## Lattice parameter a of BiSb3Se6 (R3m) as a function of share of Se replaced by S

We search for the share of Se replaced by S that brings the lattice parameter a of BiSb3Se6 (R3m) to 6.8203 Å. The tolerance is 0.0100 Å. All runs use rev-vdW-DF2 in VASP. The settings available for runs are 0, 16.7, 66.7, 91.7 and 100 %, and no others.

At 91.7 %, the first run yields 6.8555 Å. The value is too high. With one point the direction is unclear. At 16.7 %, the second run gives 7.0410 Å. The value moved away from the target. So we turn around and run at 100 %. The result is 6.8255 Å. The result lies within the tolerance. No further runs are needed.